Finding the biaxial strain in the (001) plane that gives Y3TaO7 (Cmcm) a target density

The task is to find the biaxial strain in the (001) plane that gives Y3TaO7 (Cmcm) a density of 6.26 g/cm³, to within 0.02 g/cm³. The runs use PET-OMat-S in UPET. Calculations are available only at the following settings: -2, -1, 0, +1 and +2 %.

A first calculation at 0 % yields 6.29 g/cm³. So far the result is too high. It is known that stretching a crystal usually lowers its density. The search therefore continues with +1 % and obtains 6.21 g/cm³. No setting meets the tolerance. The target of 6.26 g/cm³ lies between the results for the neighbouring settings 0 % and +1 %, but neither is close enough. The nearer one is 0 %, with 6.29 g/cm³. A straight line between the two results reaches the target at about +0.4 %.